We ask at which biaxial strain in the (100) plane the mean nearest-neighbour distance of Zn4CdSe5 (I-4m2) reaches 2.443 Å, within 0.002 Å. PET-OMAD-S calculations in UPET answer this. Calculations are available only at -3, -2, -1 and 0 %.

At 0 %, the result is 2.463 Å.
So far the value is too high. The next setting is -1 %, chosen because stretching a crystal usually moves its atoms apart. It gives 2.451 Å.
A linear estimate from the last two runs gives about -1.7 %. We run at -2 %, the closest setting, and obtain 2.439 Å.
No setting meets the tolerance. The target of 2.443 Å lies between the results for -2 % and -1 %, two neighbouring settings. The closer one is -2 %, with 2.439 Å. A straight line between the two results reaches the target near -1.7 %.